**Setting pressure so that In (I4/mmm) has the wanted c-axis product of resistivity and mean free path**

Question: at which pressure does the c-axis product of resistivity and mean free path of In (I4/mmm) reach 7.34 ×10⁻¹⁶ Ω m², within 0.01 ×10⁻¹⁶ Ω m²? Answered with AM05 calculations in Elk. Before the calculations, each structure was relaxed using PBEsol. The available settings are 0, 0.5, 1 and 1.5 GPa, and no runs can be made at other values.

Initial setting 0 GPa gives 7.49 ×10⁻¹⁶ Ω m².

The first run used a setting at one end of the available range, and its value came out too high. Only settings on one side remain, so the next run uses 0.5 GPa. It gives 7.44 ×10⁻¹⁶ Ω m².

The last two points put the target near 1.50 GPa on a straight line. Run at 1.5 GPa, the nearest available, gives 7.34 ×10⁻¹⁶ Ω m².

That is near enough to 7.34 ×10⁻¹⁶ Ω m², so the search ends after three runs.